Calculations with PBE in VASP are made for one candidate at a time, to find which of 12 films that contain cadmium has an electron affinity of 4.7 eV within 0.1 eV. Earlier calculations give the following values of the band gap for the candidates.

| candidate | crystal structure | film | band gap (eV) |
|---|---|---|---|
| Cd3Hg2SeS4(11-20) | R3m | 4.2 Å | 1.7 |
| In4CdAs4S(11-20) | R3m | 6.5 Å | 0.7 |
| Mg2Cd2TeSe3(11-20) | P3m1 | 11.0 Å | 1.7 |
| CdHg4Te5(100) | I-4m2 | 7.1 Å | 0.7 |
| CdSe(110) | zinc blende | 8.8 Å | 1.3 |
| Zn2CdSe3(11-20) | P3m1 | 8.3 Å | 1.6 |
| Li2ZnCdP2(11-20) | R3m | 8.4 Å | 1.1 |
| ZnCdSeS(11-20) | P3m1 | 6.1 Å | 2.0 |
| Zn4CdSe5(100) | I-4m2 | 6.2 Å | 1.6 |
| MnCdTe2(11-20) | P-3m1 | 4.2 Å | 0.5 |
| ZnCd2Te2S(010) | Cm | 8.8 Å | 1.6 |
| Cd4SeS3(010) | Cm | 6.4 Å | 1.9 |

For films that contain cadmium, a larger band gap has mostly been found together with a smaller electron affinity. The next candidate is chosen on this basis.

1. An electron affinity of 4.1 eV is obtained for the first candidate, Mg2Cd2TeSe3(11-20).
2. The result falls short of the target, and a candidate with a smaller band gap is therefore chosen, namely Li2ZnCdP2(11-20) (1.1 eV). It yields 3.1 eV.
3. With Li2ZnCdP2(11-20), the search moves away from the target despite the rule of thumb, indicating that the band gap is not all that counts. Further candidates are considered. As the value is too low, MnCdTe2(11-20) is calculated next, its band gap being smaller at 0.5 eV. The result is 4.7 eV.

This crystal matches the target of 4.7 eV, and the search is stopped.